# Searching crystals that contain cadmium for a target mean nearest-neighbour distance

Target: a mean nearest-neighbour distance of 2.288 Å, within 0.020 Å, from a pool of 12 crystals that contain cadmium. Each run covers one candidate, using AM05 in VASP. For guidance, the known mean atomic mass of every candidate is listed here.

```
candidate   structure  mean atomic mass (u)
CdP2           Pna2_1                    58
CdPbS2           C2/m                    96
ZnCd2Te3       Cmc2_1                   112
CdRh2Ge3         Fmm2                    89
CdPbS2           R-3m                    96
CdHgSbCl         P3m1                   118
Ga2CdSe4          I-4                    81
Al4CdAs4Te        R3m                    65
ZnCdO2           R-3m                    52
CdIrSi3          I4mm                    78
ZrAlCd2       Heusler                    86
CdHgPCl          P3m1                    95
```

Earlier results for crystals that contain cadmium show that those with a higher mean atomic mass mostly have a larger mean nearest-neighbour distance. This guides the choice of candidates.

We start with CdPbS2 (C2/m), which gives 2.697 Å.

Too high. Moving to a lower mean atomic mass, we try CdP2 (58 u) and get 2.293 Å.

That matches the target of 2.288 Å, and the search among crystals stops here.